This search asks at which share of Cd replaced by Zn Cd2TeSe (P3m1) reaches a density of 5.815 g/cm³, within 0.020 g/cm³. LAMMPS 22 Jul 2025 with Stillinger-Weber supplies the values. The available runs use 0, 33.3, 50, 83.3 and 100 %, and nothing lies in between.

We start at 50 % and obtain 5.694 g/cm³. We need a second point, because the value is too low and one run does not show the way. At 33.3 % we get 5.747 g/cm³.

A straight line through the last two runs reaches the target at about 12 %. The nearest available setting is 0 %, and it gives 5.828 g/cm³. That is close enough to the target of 5.815 g/cm³, and the search ends here.

The table lists each of these runs in turn, from first to last.

\begin{tabular}{lr}
\hline
share replaced (\%) & density (g/cm³) \\
\hline
50 & 5.694 \\
33.3 & 5.747 \\
0 & 5.828 \\
\hline
\end{tabular}